Among 16 crystals that contain titanium, one with a formation energy of -3.351 eV/atom (tolerance 0.100 eV/atom) is sought. Each candidate is calculated in turn with r2SCAN in the unnamed plane-wave code.

From earlier calculations, the candidates have the following volumes per atom.

```
candidate    structure  volume per atom (Å³)
TiMnCo4Sn2      P4/mmm                  13.6
Ti2SeS           P-6m2                  16.0
Ba2TiPbO6       P4/mmm                  14.3
TiWSi             P3m1                  16.0
HfTiNi2Sn2      Pmn2_1                  18.0
Ti3Ni3SiGe2        P-6                  13.5
TiO2              Pbcn                  10.2
Ti2NiW          P4/mmm                  14.7
HfTi2Pb3O9        Pmm2                  13.4
TiW7              Cmmm                  15.9
TiMo5           P4/mmm                  15.7
TiCdCo6C2       P4/mmm                  10.5
Hf2TiO6          P-3m1                  10.3
TiAlAg2           P4mm                  16.5
SrCaTi2O6           R3                  12.6
TiTaNbC3          Imm2                  10.9
```

Guide: for crystals that contain titanium, earlier results show a higher formation energy mostly where the volume per atom is larger. First: Ti2NiW, giving -0.191 eV/atom. Above the target, so a smaller volume per atom is needed: TiO2, at 10.2 Å³, gives -3.324 eV/atom. This is the crystal sought. The search took two runs.